# Screening crystals that contain caesium by mean nearest-neighbour distance

Goal: among 9 crystals that contain caesium, find one with a mean nearest-neighbour distance of 3.286 Å, within 0.050 Å. Mean nearest-neighbour distance is calculated one candidate at a time with PBEsol in Quantum ESPRESSO.

Known mean atomic mass for each candidate:

| candidate | structure | mean atomic mass (u) |
|---|---|---|
| CsGaRu2O6 | P4/mmm | 50.08 |
| Cs2GePbCl6 | Fm-3m | 75.84 |
| CsKNiF6 | F-43m | 38.30 |
| Cs2SnPbI6 | P4/m | 135.31 |
| Cs2KInI6 | Fm-3m | 118.11 |
| CsCdP3O6 | R3 | 39.48 |
| CsLi3Br4 | Pm-3m | 59.17 |
| Cs3TeH | Pm-3m | 105.47 |
| CsCrCl3 | C2/m | 58.25 |

The choice follows a trend seen before in crystals that contain caesium. A higher mean atomic mass there mostly means a larger mean nearest-neighbour distance. Starting point CsCdP3O6, result 1.770 Å. Result too low. Next candidate Cs2SnPbI6, mean atomic mass 135.31 u, higher than before. Result 3.267 Å. This crystal meets the target within tolerance. The search stops here.